The task: among 12 crystals that contain lutetium, find one with a minimum direct gap of 2.4 eV, give or take 0.2 eV. Each candidate is calculated separately with PBE, using FLEUR.

The candidates and their known mean atomic mass are as follows.

| candidate | structure | mean atomic mass (u) |
|---|---|---|
| LaLuSc2O6 | R32 | 50 |
| LaLuAl2O6 | R32 | 46 |
| LuNbO4 | Cmmm | 55 |
| KLuS2 | R-3m | 70 |
| LuYAl2O6 | R32 | 41 |
| LuAlO3 | R3m | 50 |
| Lu2GaInO6 | P-3m1 | 63 |
| LuN | P4/nmm | 94 |
| Lu2Ge2O7 | Fd-3m | 55 |
| LuTaN2F2 | P-4m2 | 70 |
| LuN | P6_3/mmc | 94 |
| LuYO3 | I4/mcm | 62 |

Among crystals that contain lutetium, a higher mean atomic mass has mostly gone with a smaller minimum direct gap in earlier results, which tells us where to look. The first candidate is LaLuSc2O6. Its minimum direct gap comes out as 3.8 eV. That's above the target. Next is Lu2GaInO6, whose mean atomic mass is higher at 63 u, and it gives 1.2 eV. Since the result is too low, LuNbO4 comes next. Its mean atomic mass of 55 u is lower. The calculation gives 2.4 eV. This crystal fits the target, and the search is done.